The question is at which biaxial strain in the (001) plane the density of HfCo2Si2 (I4/mmm) reaches 8.838 g/cm³, within 0.030 g/cm³. Calculations with PBEsol in SIESTA answer it. Runs are available only at -2.4, -1.2, 0, +1.2 and +2.4 %.

The first run, at 0 %, gives 8.984 g/cm³.

So far the result is too high. Because stretching a crystal usually lowers its density, the search moved to +1.2 %. That run gave 8.858 g/cm³. This is within the tolerance of the target, so the search stops.